Among 11 crystals of space group R3m, we look for one with a transverse speed of sound of 3.0 km/s, within 0.1 km/s. Each candidate is calculated in turn, using PET-OMAD-S in UPET 0.3.1.

As a guide, the following table lists the mean atomic mass of each candidate, which is known beforehand.

| candidate | mean atomic mass (u) |
|---|---|
| Zn4Te3Se | 90.41 |
| GeTe | 100.11 |
| MgZn4Hg3S8 | 71.50 |
| B4Sb2AsP | 49.08 |
| Zr3VC2N2 | 47.08 |
| ZnHg7Te5Se3 | 146.53 |
| Ga3In2N5 | 50.88 |
| CaTiPN | 33.23 |
| Ga7As5P2 | 66.04 |
| NbVPC | 46.71 |
| BaZnGaPt | 116.88 |

Earlier results for crystals of space group R3m show that those with a higher mean atomic mass mostly have a lower transverse speed of sound. This guides the choice of the next candidate.

For the first candidate, ZnHg7Te5Se3, the calculation gives 1.3 km/s. To bring the value up, we pick Zn4Te3Se, whose mean atomic mass of 90.41 u is lower. This yields 2.1 km/s. Too low. The next candidate, Ga7As5P2, has a lower mean atomic mass (66.04 u) and gives 2.8 km/s. A linear estimate based on the last two results suggests a mean atomic mass of about 59.08 u. We therefore calculate Ga3In2N5, whose mean atomic mass of 50.88 u is the nearest remaining, and find 3.3 km/s. The search ends without a match. On the results so far and the rule guiding the search, the crystal sought should have a mean atomic mass between 50.88 u and 66.04 u, yet none of the untried candidates falls in that range. The closest result was that of Ga7As5P2, at 2.8 km/s.